**The in-plane stress of C (diamond) as a function of the biaxial strain in the (001) plane**

Calculations with SIESTA, using PBE+D3(BJ), are employed to determine the biaxial strain in the (001) plane at which the in-plane stress of C (diamond) equals 14.561 GPa to within 2.000 GPa. Calculations are, however, available only at -2, -1, +1 and +2 %, so the answer must be drawn from these settings alone.

We begin at -2 %, which gives -24.394 GPa. Because more stretching needs more tensile stress, a value that is too low indicates which side of the range to explore. The next run, at -1 %, yields -11.698 GPa. On a linear estimate, the target should be met at approximately +1.1 %. The closest setting on offer is +1 %, and there the result is 10.796 GPa. Continuing in the same direction to +2 %, one obtains 20.879 GPa. Thus no available setting reproduces the target of 14.561 GPa to within the tolerance. It lies between the values obtained for the adjacent settings +1 % and +2 %. The closer is +1 %, with 10.796 GPa, and interpolating in a straight line between the two gives about +1.4 %.